**Which of the films with (10-10) faces has the wanted electron affinity**

The electron affinity is to be 4.02 eV, within 0.10 eV, for one of 15 films with (10-10) faces. Candidates are calculated singly with PBEsol, using Quantum ESPRESSO.

We begin with the band gap of each candidate, known from earlier calculations.

```
candidate,crystal structure,film,band gap (eV)
Li2HCl(10-10),R-3m,6.7 Å,2.96
BaCl2(10-10),P-62m,20.8 Å,4.49
Al2InN3(10-10),–,"8 Å, In at the surface",0.53
GaN(10-10),–,"8 Å, Ga at the surface",1.65
BeO(10-10),wurtzite,4.7 Å,5.48
CaLiP(10-10),P-62m,6.0 Å,0.74
Ga3AsP2(10-10),–,"10 Å, As at the surface",0.91
GaP(10-10),wurtzite,10.0 Å,1.35
Ga3P2N(10-10),–,"10 Å, N at the surface",0.80
CdHgS2(10-10),P6_3mc,7.2 Å,0.77
BaCa2F6(10-10),P-3m1,14.0 Å,5.64
Pb6SeS5(10-10),P-3m1,7.3 Å,0.90
ScAuO2(10-10),P6_3/mmc,13.9 Å,1.87
BN(10-10),wurtzite,11.0 Å,3.77
MgO(10-10),P6_3/mmc,12.1 Å,3.09
```

For films with (10-10) faces, earlier results show the electron affinity is mostly smaller where the band gap is larger. That points the way. First, BeO(10-10): 1.47 eV. Too low. We therefore take GaN(10-10), whose band gap is smaller (1.65 eV), and obtain 4.09 eV. The result agrees with the target of 4.02 eV within the tolerance, so this is the crystal sought.